Adjusting the strain along [010] under uniaxial stress to reach a target band gap in Si11Ge (Pmm2)

In this example, the strain along [010] under uniaxial stress is sought at which the band gap of Si11Ge (Pmm2) reaches 0.664 eV, within 0.020 eV. The question is answered by calculations with G0W0@PBE in VASP 6.6.1. A different method, PBEsol, had been used to relax the crystal structures before these calculations were made. For this question, the settings at which runs can be carried out are 0, +1, +2 and +3 %, and no others.

A value of 0.817 eV is found in the first run, which is made at +2 %.
So far the value is too high. One run is not enough to show which way to go, so the calculation is repeated at 0 %, giving 1.009 eV.
A linear estimate from the last two runs puts the target at about +3.6 %. Since the nearest setting that can be used is +3 %, the next run is made there. It gives 0.669 eV.
The required accuracy has been reached, and the search is finished with three runs.

All runs described above are listed in the table below, in the order in which they were made.

```
strain (%)  band gap (eV)
2                   0.817
0                   1.009
3                   0.669
```